**Search among crystals that contain germanium for a target minimum direct gap**

Calculations with LDA in GPAW are made for one candidate at a time to find which of 12 crystals that contain germanium has a minimum direct gap of 1.69 eV to within 0.10 eV. The geometries were taken from a previous relaxation with r2SCAN.

The table below gives the mean atomic mass of every candidate, known in advance.

| candidate | structure | mean atomic mass (u) |
|---|---|---|
| Sc4GeO8 | C2/m | 29 |
| Si2GeSnO8 | P3 | 31 |
| TiGeO4 | Cmmm | 31 |
| Si2GeC5 | Cm | 24 |
| Zn2GeSn2O8 | C2/m | 44 |
| Si5Ge7 | R3 | 54 |
| SiGe | P-6m2 | 50 |
| Hf3Ge3N8 | Pm | 62 |
| Si5Ge3 | Cmm2 | 45 |
| ZrSi3Ge2N8 | C2 | 31 |
| TiGe3O8 | C2/m | 33 |
| SiGe2SnO8 | C2/m | 35 |

The choice of candidates follows a trend seen earlier for crystals that contain germanium. Where the mean atomic mass is higher, the minimum direct gap is mostly smaller.

1. Starting with Hf3Ge3N8, the calculated minimum direct gap is 1.40 eV.
2. The result is too low. Si5Ge7, with a lower mean atomic mass (54 u), follows and gives 0.29 eV.
3. The result for Si5Ge7 moved away from the target, against the rule of thumb. Mean atomic mass is therefore not the only factor. The search continues. Since the result is below target, SiGe2SnO8 is chosen for its lower mean atomic mass of 35 u. It gives 1.88 eV.
4. Above target. The next candidate, Zn2GeSn2O8, has a higher mean atomic mass of 44 u and returns 1.69 eV.

This crystal meets the target, and no further candidates need to be checked.